## Finding a target transverse speed of sound within crystals with the fluorite structure

The task is to find, among 10 crystals with the fluorite structure, a crystal whose transverse speed of sound is 2.6 km/s, within 0.1 km/s. Each candidate is calculated in turn with PBE as implemented in GPAW 26.7.0.

For each candidate, the volume per atom from earlier calculations is given in the table below.

| candidate | volume per atom (Å³) |
|---|---|
| CaCl2 | 25.50 |
| CrH2 | 5.78 |
| NbH2 | 7.85 |
| CoSi2 | 12.92 |
| NiCu2 | 13.86 |
| BaCl2 | 33.56 |
| LuH2 | 10.53 |
| ZrO2 | 11.07 |
| NiSi2 | 13.50 |
| SrCl2 | 29.17 |

Earlier results for crystals with the fluorite structure show that those with a larger volume per atom mostly have a lower transverse speed of sound. This tendency guides the choice among the candidates. We start with NiCu2, which gives 1.1 km/s. Because this is too low, the search moves to NbH2, a crystal with a smaller volume per atom of 7.85 Å³. Its result is 3.5 km/s. A straight line through the last two results puts the target at a volume per atom of about 10.10 Å³. Of the crystals left, LuH2 comes nearest, with 10.53 Å³, and gives 2.6 km/s. This crystal is therefore the one that was sought, and the search ends after three runs.